To find a crystal among 11 crystals that contain sodium whose Debye temperature equals 171 K within 10 K, we calculated the Debye temperature candidate by candidate using PET-MAD-S 1.6 in UPET.

Values of the volume per atom for all candidates are available from earlier calculations and are listed below.

```
candidate,structure,volume per atom (Å³)
Na4Ag2SbAs,Amm2,24.45
NaLiVBiO6,R3,11.85
Na3YF6,P2_1/c,14.04
Na4HF3,Pm-3m,12.33
CsNaGeCl6,F-43m,29.96
Na2AgAs,Cmcm,22.71
NaInF4,R-3m,12.69
NaAuSe,P6_3/mmc,23.02
Na2AuSn,F-43m,21.10
NaIn3,Cu3Au type,25.12
Na2LiSc3N3Cl3,Cm,15.48
```

Among crystals that contain sodium, earlier results indicate that a larger volume per atom is mostly accompanied by a lower Debye temperature. This relation was used to select the next candidate.

The search started with Na2AuSn, whose Debye temperature comes out as 197 K. The value exceeds the target, and we therefore selected Na2AgAs, whose volume per atom of 22.71 Å³ is larger. Its calculation gives 236 K. Against the rule of thumb, Na2AgAs yields a value further from the target, so the volume per atom alone cannot account for the trend. We continued with the candidates still left. As the value lies above the target, the search continued with NaIn3, which has a larger volume per atom of 25.12 Å³ and gives 174 K. For NaIn3, we obtain 174 K, which meets the target, so no further candidates were calculated beyond the three runs already made.